# Screening crystals that contain tungsten for a given density

Among 11 crystals that contain tungsten, we look for a density of 9.0 g/cm³ within 0.2 g/cm³, calculating one candidate after another with r2SCAN in VASP.

The table below lists the mean atomic mass of each candidate, which is already known:

```json
[
  {"candidate": "NiW2", "structure": "fluorite", "mean atomic mass (u)": 142.12},
  {"candidate": "TaW2Si4Ge2", "structure": "Cm", "mean atomic mass (u)": 89.58},
  {"candidate": "Hf2TaNbWC5", "structure": "Cm", "mean atomic mass (u)": 87.47},
  {"candidate": "TiWGe", "structure": "P-62m", "mean atomic mass (u)": 101.45},
  {"candidate": "Pt3WSi4", "structure": "Pm", "mean atomic mass (u)": 110.18},
  {"candidate": "Ca3WO6", "structure": "P2_1/c", "mean atomic mass (u)": 40.01},
  {"candidate": "HfWSi2Ge2", "structure": "C2", "mean atomic mass (u)": 93.96},
  {"candidate": "TiWSi2Ge2", "structure": "C2", "mean atomic mass (u)": 72.19},
  {"candidate": "ZrWN", "structure": "P4/nmm", "mean atomic mass (u)": 96.36},
  {"candidate": "W2Ge", "structure": "P-31m", "mean atomic mass (u)": 146.77},
  {"candidate": "ZrWSiC", "structure": "R3m", "mean atomic mass (u)": 78.79}
]
```

Earlier results for crystals that contain tungsten show that those with a higher mean atomic mass mostly have a higher density. This guides the choice of candidates.

Starting with W2Ge, we obtain 13.1 g/cm³. The result exceeds the target. We move to a lower mean atomic mass and take TiWGe (101.45 u), which yields 10.7 g/cm³. A straight line through the last two results puts the target at a mean atomic mass of about 69.35 u. Of the remaining candidates, TiWSi2Ge2 comes nearest (72.19 u), and it gives 8.2 g/cm³. A linear estimate from the last two results gives a mean atomic mass of about 81.55 u. The closest remaining candidate is ZrWSiC, at 78.79 u, which yields 9.0 g/cm³. The result is close enough to 9.0 g/cm³, and this crystal completes the search.